Which of 12 crystals of space group Pm has a density of 3.69 g/cm³ within 0.30 g/cm³? Candidates calculated in turn with PBE using VASP.

Listed below: candidates and mean atomic mass (known beforehand).

```
candidate,mean atomic mass (u)
Cd3HgSb4S8Cl4,71
Co2PdPtGe4,89
In3BAs4,82
Y3Sc4GaN8,39
Ta4NbWCN5,90
Mg3CdHg2Te6,113
Si5Sn3,62
Al6Sb2AsP3,48
CoPt7Si8,103
Mg4AgBi2Sb3,99
Ti3CoSi3Ge,45
W4Si7Ge,84
```

Guide for the search: in earlier results for crystals of space group Pm, density mostly rises with mean atomic mass, a higher mean atomic mass going with a higher density.

First candidate: In3BAs4. Density: 5.41 g/cm³.

Above target. The next candidate, Cd3HgSb4S8Cl4, has a lower mean atomic mass of 71 u and returns 4.78 g/cm³.

Linear estimate puts the mean atomic mass at about 52 u, so Al6Sb2AsP3 (48 u) is next. It gives 3.29 g/cm³.

A line through the last two points gives mean atomic mass near 54 u. Si5Sn3, at 62 u, is nearest. Result 4.01 g/cm³.

End of search, no crystal found. Bounds on mean atomic mass implied by the results and the guiding rule: 48 u to 62 u. No untried candidate lies inside these bounds. Closest: Si5Sn3 (4.01 g/cm³).